Progress report: strain along [010] under uniaxial stress and the density of states near the Fermi level of SrCaRu2O6 (Amm2)

My target is a density of states near the Fermi level of 0.73 states/eV per atom for SrCaRu2O6 (Amm2), with a tolerance of 0.01 states/eV per atom. I vary the strain along [010] under uniaxial stress and calculate each setting with PBE in CP2K 2026.2. For the structures I used geometries previously relaxed with PBEsol. I can only run calculations at the following settings: -3, -2, -1 and 0 %.

My first calculation was at -2 %. The result is 0.69 states/eV per atom. This is too low. One run does not tell me which direction to go, so I made a second run at -1 %, which gives 0.65 states/eV per atom.

The linear estimate from the last two runs is about -3.0 %. At -3 %, the nearest setting I can use, the result is 0.73 states/eV per atom. Since this is within the tolerance, no further runs were needed.